**Matching a desired shear modulus among crystals that contain niobium**

One of 12 crystals that contain niobium is wanted with a shear modulus of 97 GPa, within 3 GPa. Candidates are calculated one at a time with PET-MAD-S 1.6, using UPET. For every candidate, the formation energy is known from previous calculations, as the following table shows.

| candidate | structure | formation energy (eV/atom) |
|---|---|---|
| TaNbB2 | P-6m2 | −0.157 |
| Ti3NbSi8 | Cm | −0.529 |
| TiNb2CN2 | I4/mmm | −1.238 |
| NbAlPtRu | P4mm | −0.695 |
| TiNbN2 | P4/nmm | −1.577 |
| TaNbC2 | P3m1 | −0.717 |
| TaNb6P7 | R-3m | −0.663 |
| Hf2Nb2CN3 | R-3m | −1.391 |
| Ta3NbAs3P | C2 | −0.753 |
| NbMo5 | P2/m | −0.029 |
| Ti2TaNbN4 | P2/m | −1.553 |
| Ta5NbC6 | Pmmm | −0.729 |

In earlier calculations on crystals that contain niobium, a higher formation energy has mostly been accompanied by a lower shear modulus, which gives the search a sensible direction.

The search starts with Hf2Nb2CN3, which gives 132 GPa.

Since the value is above the target, the search moves to a crystal with a higher formation energy, namely Ta5NbC6 (−0.729 eV/atom), which gives 137 GPa.

The result for Ta5NbC6 does not follow the rule of thumb and ends up further from the target. Clearly the formation energy is not everything, and the search proceeds. Being too high, the result points towards a higher formation energy, so TaNbB2 is tried next. Its formation energy is −0.157 eV/atom, and it yields 97 GPa.

This is within the tolerance of the target value, so this crystal is the answer.